We want the biaxial strain in the (001) plane at which ZrSnPb2O6 (Pmm2) has a band gap of 2.569 eV, with a tolerance of 0.006 eV. Each run is a PBEsol calculation in the unnamed code. The available settings are -1, 0, +1 and +2 %. Values between them cannot be run.

Run 1 is at 0 % and gives 2.676 eV. This is too high. One run does not show which direction to go, so a second run is made at +1 %. It gives 2.656 eV. That was a step in the right direction, though not far enough. At +2 %, further on, the result is 2.567 eV. The value is close enough to the target of 2.569 eV, so no further run is needed.